# Strain along [001] under uniaxial stress as a means to set the Fermi velocity of GaCuS2 (P4/mmm)

Using VASP 6.6.1 with PBEsol, we search for the strain along [001] under uniaxial stress that brings the Fermi velocity of GaCuS2 (P4/mmm) to 6.89 ×10⁵ m/s within 0.02 ×10⁵ m/s. Calculations are available only at 0, +1, +2 and +3 %.

The first run, at +2 %, gives 6.93 ×10⁵ m/s.

Too high, but the trend is not yet known. A second run at +3 % yields 6.83 ×10⁵ m/s. Settings +2 % and +3 % are neighbours whose results enclose the target of 6.89 ×10⁵ m/s. Neither is within tolerance, so no setting qualifies. The closest result, 6.93 ×10⁵ m/s, comes from +2 %. A linear estimate places the target at about +2.4 %.